### Selecting from single layers by work function

Using PW91 in GPAW, the work function is calculated for candidates from 9 single layers in turn until one lies within 0.030 eV of 5.406 eV.

The mean nearest-neighbour distance of each candidate is known from earlier calculations and is listed below.

| candidate | mean nearest-neighbour distance (Å) |
|---|---|
| HfTe2 | 2.90 |
| NbWSe4 | 2.58 |
| Ti2Te3S | 2.61 |
| TaWSe4 | 2.58 |
| ZrTaSe4 | 2.63 |
| TiSe2 | 2.56 |
| NbSO | 2.22 |
| HfBiCl | 2.79 |
| NiSBr | 2.31 |

The candidates are single layers. For such single layers, earlier results link a larger mean nearest-neighbour distance with a smaller work function in most cases. The choice relies on this link.

ZrTaSe4 is calculated first and gives 4.991 eV.

The value falls short of the target, so the search moves to a smaller mean nearest-neighbour distance. TiSe2, at 2.56 Å, gives 5.377 eV.

This crystal meets the target, which ends the search.